Finding the strain along [100] under uniaxial stress that gives Zn2Al3InO8 (Cm) a chosen band gap

Suppose we need the band gap of Zn2Al3InO8 (Cm) to be 3.840 eV, within 0.007 eV. We find the strain along [100] under uniaxial stress that achieves this by calculating with HSE06@PBE in GPAW 26.7.0 at one setting after another. Keep in mind that a different method, PBE, was used to relax the crystal structures before these calculations were done. The available settings are -1, 0, +1 and +2 %. Any answer therefore has to be one of these values.

Our first calculation is at 0 %. The result is 3.912 eV. This is too high, and a single run does not tell us which way to go. So we make a second run, at +1 %, which gives 3.896 eV. We are closer but not there yet. Continuing in the same direction to +2 %, we find 3.838 eV. This result meets the target within the tolerance, so we stopped the search at this point.